The aim is to find the strain along [110] under uniaxial stress at which TaNi2 (I4/mmm) has a density of 12.782 g/cm³, within 0.010 g/cm³. Each run is a PET-MAD-S 1.6 calculation in UPET. The available settings are -1, 0, +1 and +2 %, and no others can be run.

The first setting is −1 %, and it gives 12.859 g/cm³.
So far the result is too high. It is known that stretching a crystal usually lowers its density. This points to 0 % as the next setting, which gives 12.784 g/cm³.
This result is close enough to the target, so no further run is needed.